# Finding the biaxial strain in the (001) plane that sets the volume per atom of FeCo3 (Cmmm)

The task is to find the biaxial strain in the (001) plane at which FeCo3 (Cmmm) has a volume per atom of 10.290 Å³, within 0.030 Å³. Each trial is a PBEsol calculation in VASP 6.6.1. The calculations can be carried out only at the following settings: -2.4, -1.2, 0, +1.2 and +2.4 %.

We begin at +2.4 % and obtain 10.909 Å³. Our value is too high at this stage. Since stretching a crystal usually gives it more volume, the next setting to try is 0 %, and it gives 10.585 Å³. Drawing a straight line through the two most recent results, we expect the target near -2.2 %. We therefore run at -2.4 %, the closest setting to hand, and obtain 10.287 Å³. The value is now close enough to 10.290 Å³, and no further runs are needed.